I want the in-plane stress of MgZnCd2O4 (Pm) to come to -1.58 GPa, within 0.20 GPa, and I search for the biaxial strain in the (100) plane that achieves this with PBEsol calculations in VASP 6.6.1. For this exercise, runs are possible at -1.6, -0.8, +0.8 and +1.6 % only.

The first calculation is at -0.8 %. It gives -0.99 GPa.

The value so far is too high. Since more stretching needs more tensile stress, I know which side to search on, and I try -1.6 % next. It gives -2.02 GPa. No setting reaches the target within the tolerance. The neighbouring settings -1.6 % and -0.8 % give results on either side of -1.58 GPa, but neither is close enough. The closest is -1.6 %, with -2.02 GPa. A straight line between the two results reaches -1.58 GPa at about -1.26 %.